For Pt4TeSe7 (Cm), the biaxial strain in the (001) plane giving a mean nearest-neighbour distance of 2.524 Å (within 0.001 Å) is determined by r2SCAN+D3(BJ) calculations in VASP. Runs can be made at -2.4, -1.6, -0.8 and 0 % and at no other settings.

Starting at 0 %, the result is 2.528 Å. The value so far is too high. Since stretching a crystal usually moves its atoms apart, the next setting is −0.8 %, which gives 2.524 Å. This satisfies the target within tolerance, and the search ends.